# The share of B replaced by Al needed for a given lattice parameter a of BP (zinc blende)

This section finds the share of B replaced by Al at which the lattice parameter a of BP (zinc blende) comes to 4.993 Å, within 0.060 Å, using calculations with PBEsol in SIESTA 5.4.2. Calculations are available only at 0, 33.3, 66.7 and 100 %.

The calculation at 33.3 %, the first in the series, gives 4.869 Å.

Too low so far. A second run at 0 % is needed to see which way to go, and it gives 4.555 Å.

Going the other way, the next run is at 100 %, which gives 5.496 Å.

The target lies between the results at 33.3 % and 100 %, so the next run is at 66.7 %, between the two. It gives 5.187 Å.

No available setting meets the target of 4.993 Å. Its value lies between the results for the neighbouring settings 33.3 % and 66.7 %, but both miss the tolerance. The nearest is 33.3 %, at 4.869 Å, and a linear interpolation places the target at about 46 %.